Finding the biaxial strain in its plane that gives BiSb3Se6 (single layer) a chosen ionisation energy

The aim is to find the biaxial strain in its plane at which BiSb3Se6 (single layer) has an ionisation energy of 5.540 eV, within 0.005 eV. The runs were made with PBEsol in GPAW. The choice is limited to 0, +0.75, +1.5 and +2.25 %, since these are the only settings at which runs can be made.

Starting at 0 %, the calculation gives 5.501 eV. The first run used a setting at one end of the available range, and its result was too low. Only settings on one side of it remain, so the next run uses +1.5 %, which gives 5.574 eV. A linear estimate from the last two results places the target near +0.80 %, so the next run is at +0.75 %, the closest setting. It gives 5.538 eV. This meets the target of 5.540 eV within the tolerance, and no further runs are needed.